We want to know the biaxial strain in the (100) plane for which the density of BeO (P4_2/mnm) comes to 2.90 g/cm³ within 0.01 g/cm³. Calculations with SCAN, carried out in VASP, will tell us. The calculations in this exercise can only be run at the following settings: 0, +1, +2 and +3 %.

As a starting point we take 0 %, and the result is 2.93 g/cm³. Since the value is too high and stretching a crystal usually lowers its density, there is no need to test settings on the other side. The next run, at +2 %, produces 2.86 g/cm³.

If we draw a straight line through the two most recent results, it meets the target near +0.9 %. We therefore run at +1 %, the closest setting we can use, and get 2.90 g/cm³. The result is within the accepted tolerance, so we can stop.